This section determines, by calculation with PBEsol in the unnamed plane-wave code, the pressure that gives HfB2 (P6/mmm) a volume per atom of 9.55 Å³ to within 0.02 Å³. At settings other than -2, -1, 0, 0.3, 0.7, 1.5, 3, 5, 7.5 and 10 GPa, no runs could be done.

The calculation at 0 GPa serves as a starting point and gives 9.73 Å³. It is known that pressure lowers the volume per atom. With the current value too high, the search therefore moves to 0.7 GPa, where the result is 9.71 Å³. A straight line fitted through the two latest points meets the target near 6.30 GPa. The closest setting available, 7.5 GPa, yields 9.47 Å³. By a linear estimate based on the last two runs, the target lies at about 5.23 GPa. The next run is therefore at 5 GPa, with the result 9.55 Å³. Since this value satisfies the tolerance, the search terminates after four runs.